Finding the share of Cd replaced by Ga at which Cd2TeSe (P4/nmm) reaches a target lattice parameter a

Target: a lattice parameter a of 4.1303 Å for Cd2TeSe (P4/nmm), within 0.0030 Å. Setting to vary: share of Cd replaced by Ga. Each value is calculated with r2SCAN+rVV10 in VASP 6.6.1. Only 0, 6.25, 12.5 and 25 % can be used as settings.

The search begins at 0 %, where the value is 4.1563 Å. The first run used the setting at one end of the range, and its value came out too high. Only settings on one side remain, so 12.5 % is next. It gives 4.1241 Å. So the answer lies between 0 % and 12.5 %. Next we try 6.25 %. Result: 4.1317 Å. This is within the tolerance. The search ends after three runs. To hit 4.1303 Å exactly, the setting would be about 7.40 %. This is an interpolation between the runs.